Here is our question. Which of 15 crystals of space group C2/m has a shear modulus of 34 GPa, within 5 GPa? We calculate the shear modulus for one candidate at a time, using SevenNet-0 in SevenNet 0.13.0.

The next table shows one known value per candidate. It is the mean nearest-neighbour distance, taken from earlier calculations.

```
candidate    mean nearest-neighbour distance (Å)
LaTiFe4Si4                                2.3704
Al4GeO8                                   1.8119
Cu2AgPt                                   2.6610
Si2GeSnO8                                 1.8413
Zn6Te5Se                                  2.7853
Fe2PdPt                                   2.5799
Hf6TaNbC8                                 2.2903
MnCo3Ni2Pt2                               2.5776
LaHfFe4Si4                                2.3866
LaZrFe4Si4                                2.3949
Ca2HfRuO6                                 2.0882
CdPb5Se6                                  2.9759
Zn2Al3                                    2.7944
LaTaFe4Si4                                2.3399
Li3ZnCo2O6                                1.9605
```

The mean nearest-neighbour distance is a good guide here. For crystals of space group C2/m, earlier results show that a larger mean nearest-neighbour distance mostly means a lower shear modulus. We choose candidates with this in mind. The search starts at Si2GeSnO8. There the shear modulus is 133 GPa. This result is too high. So we pick a crystal with a larger mean nearest-neighbour distance. We choose Zn6Te5Se, whose mean nearest-neighbour distance is 2.7853 Å. It gives 18 GPa. A straight line through the last two results puts the target at a mean nearest-neighbour distance of about 2.6540 Å. Of the remaining candidates, Cu2AgPt comes nearest (2.6610 Å), and it gives 37 GPa. Here we have found the crystal we were looking for. No more candidates need checking.